### Selecting from crystals that contain selenium a crystal with a required mean nearest-neighbour distance

The target is a mean nearest-neighbour distance of 2.5395 Å, within 0.0100 Å, among 11 crystals that contain selenium. Calculations with PBE+D3 in VASP were done for one candidate at a time.

For each candidate, the known mean atomic mass is shown in the table below.

| candidate | mean atomic mass (u) |
|---|---|
| InSe (P6_3/mmc) | 96.9 |
| Al4TeSeS2 (P3m1) | 47.3 |
| K2SeBr6 (Fm-3m) | 70.7 |
| CdSe (zinc blende) | 95.7 |
| Be3CdSeS3 (R3m) | 39.3 |
| Ga4Te3Se (P3m1) | 92.6 |
| Al2SeS (P-6m2) | 41.2 |
| LiAsSe2 (C2/m) | 60.0 |
| Ga2TeSe (P-6m2) | 86.5 |
| Ga4TeSeS2 (P3m1) | 68.7 |
| Hg4Te2SeS (Pmm2) | 146.1 |

For crystals that contain selenium, earlier results suggest that a higher mean atomic mass usually goes with a larger mean nearest-neighbour distance. This trend helped to decide which candidate to try next.

First, Al4TeSeS2 was calculated, and the result is 2.4458 Å.

Since the result is too low, I moved to Ga4TeSeS2, whose mean atomic mass is higher at 68.7 u, and this gives 2.4485 Å.

As this is too low, a crystal with a higher mean atomic mass was needed, and Ga2TeSe, at 86.5 u, gives 2.5168 Å.

The last two results give a linear estimate of about 92.4 u for the mean atomic mass. Among those left, Ga4Te3Se comes nearest at 92.6 u, and its result is 2.5430 Å.

As this falls within the tolerance, this crystal is the one sought, and no further crystals were examined.